## Density of RuP2 (Pnnm) as a function of pressure

The target is a density of 6.389 g/cm³ for RuP2 (Pnnm), with a tolerance of 0.020 g/cm³. The setting varied is pressure, and each point is calculated with PBE in the unnamed code. Only 0, 4, 8 and 12 GPa can be used as settings for the runs.

The search begins at 12 GPa, with a result of 6.491 g/cm³. The current value is too high. It is known that pressure raises the density. Accordingly, 4 GPa comes next and yields 6.261 g/cm³. A linear estimate from the last two points gives about 8.5 GPa. The closest setting available, 8 GPa, gives 6.379 g/cm³. That matches the target of 6.389 g/cm³ within the tolerance, and the search stops here.